# Finding the biaxial strain in the (10-10) plane that gives Ti3Ta3Al2C4 (P3m1) a chosen in-plane stress

We look for the biaxial strain in the (10-10) plane at which the in-plane stress of Ti3Ta3Al2C4 (P3m1) reaches -1.85 GPa, within 0.40 GPa, using PBE in GPAW. Runs can only be done at -1, -0.5, +0.5 and +1 %.

First, at +1 %: 3.93 GPa. It is known that more stretching needs more tensile stress. As the current value is too high, the search moves to -0.5 % and obtains -2.05 GPa. This lies within the tolerance of the target, so the search ends after two runs. Between the runs, an interpolation puts exactly -1.85 GPa at about -0.450 %.